The task is to find, among 10 crystals that contain sulfur, a crystal with a formation energy of −0.266 eV/atom. The tolerance is 0.030 eV/atom. The calculations use PET-MAD-S 1.6+D3(BJ) in UPET, one candidate at a time.

Before the search, the mean atomic mass is known for all candidates. Here are the values.

| candidate | structure | mean atomic mass (u) |
|---|---|---|
| Sn4Se3S5 | P3m1 | 73 |
| Zn3Te2S | I-4m2 | 81 |
| GeSeS | C2/m | 61 |
| ZnHg3SeS3 | Pm | 105 |
| Sc2BeP2S | P-6m2 | 32 |
| Sn4SeS7 | P3m1 | 65 |
| Hg3SeS2 | R3 | 124 |
| MgZn2CdS4 | Pm | 49 |
| Zn2CdS3 | I-4m2 | 57 |
| Cd4TeSeS2 | Pm | 90 |

Earlier results for crystals that contain sulfur help here. In them, mean atomic mass and formation energy mostly increase together. The choice of candidate follows from this.

1. Zn3Te2S is the first candidate. It gives a formation energy of −0.679 eV/atom.
2. Since the result is too low, the next candidate has a higher mean atomic mass. It is Hg3SeS2, whose mean atomic mass is 124 u. The calculation gives −0.256 eV/atom.

The value meets the target of −0.266 eV/atom. The search ends with this crystal.